The task is to identify, among 11 crystals of three elements, one with a volume per atom of 34.973 Å³ within 0.900 Å³. Calculations with PBE+D3(BJ) in the unnamed plane-wave code are carried out for one candidate at a time. The known values of mean atomic mass for the candidates are collected in the table below.

| candidate | structure | mean atomic mass (u) |
|---|---|---|
| Zn3Sn5O8 | P4mm | 57 |
| NbTeSe | P-6m2 | 100 |
| Nb2Br3Cl5 | P1 | 60 |
| GaCuO2 | I4mm | 41 |
| Cu6Te5S | Pmm2 | 88 |
| ZnGa2S4 | R-3m | 48 |
| SnTeS | P2_1/m | 93 |
| CaCdI4 | P2/m | 110 |
| NaInI4 | P3m1 | 108 |
| In3B5N8 | P3m1 | 32 |
| VSnS4 | C2/m | 50 |

The choice among the candidates draws on earlier results for crystals of three elements, in which those with a higher mean atomic mass mostly also have a larger volume per atom.

The first candidate is CaCdI4, whose volume per atom comes out as 37.345 Å³.

The result lies above the target. Accordingly, NbTeSe was selected, whose mean atomic mass of 100 u is lower. Its calculation yielded 23.221 Å³.

From a linear estimate through the last two points, a mean atomic mass of about 108 u is expected to meet the target. NaInI4, with 108 u, lies closest, and it gave 34.649 Å³.

This crystal meets the requirement, and the search is accordingly closed.